Adjusting biaxial strain in the (001) plane to reach a given in-plane stress in CoNiIrSi6 (I4mm)

Task: find the biaxial strain in the (001) plane at which the in-plane stress of CoNiIrSi6 (I4mm) reaches 2.08 GPa, within 0.40 GPa. Calculations with PBE in VASP answer this. The answer must come from runs at -3, -1.5, +1.5 and +3 %, since these are the only settings that can be computed.

At +3 %, the result is 4.14 GPa.

More stretching needs more tensile stress. As the value is too high, +1.5 % is the next setting to try. It gives 2.13 GPa.

That meets the target within the tolerance. The search stops here after two runs.